Calculations with PET-MAD-S 1.6, performed in UPET, are used to determine the strain along [100] under uniaxial stress at which Ir3RuO8 (Immm) attains a volume per atom of 10.591 Å³, within 0.006 Å³. Runs are restricted to the settings 0, +1, +2 and +3 %.

A first calculation at +3 % gives a value of 10.704 Å³. At this stage the result was too high. It is known that stretching a crystal usually gives it more volume. Accordingly, the search moved to +2 %, where the calculated value was 10.664 Å³.

Drawing a straight line through the two latest results gives about +0.2 % for the target. The run is made at 0 %, the nearest available setting, and yields 10.591 Å³. As this is within the tolerance of the target value, no further runs were made. The search required three runs.